Calculations with PBE in CP2K are used to find a biaxial strain in the (0001) plane for Hf (hcp). At that setting, the in-plane stress should equal -4.7 GPa within 0.4 GPa. The choice of setting is limited. A run can be made at -2, -1, +1 and +2 % only.

The first setting is -1 %. It gives -2.2 GPa. The current value is too high. We recall that more stretching needs more tensile stress. This points to -2 % as the next setting, and the calculation gives -4.5 GPa. The result is close enough to -4.7 GPa. The search is complete after two runs.